MgZnSeS (P3m1): the pressure required for a prescribed density

For MgZnSeS (P3m1), we searched for the pressure yielding a density of 3.55 g/cm³ within 0.02 g/cm³, with each run calculated at the SevenNet-0 level in SevenNet. Runs can be carried out only at 0, 1.5, 3 and 6 GPa, with no intermediate settings.

The first run, at 3 GPa, gives 3.74 g/cm³. With the current value too high, the choice of the next setting follows from the fact that pressure raises the density. Accordingly, 0 GPa is calculated next and yields 3.56 g/cm³. This value is within the tolerance, so the search ends after two runs.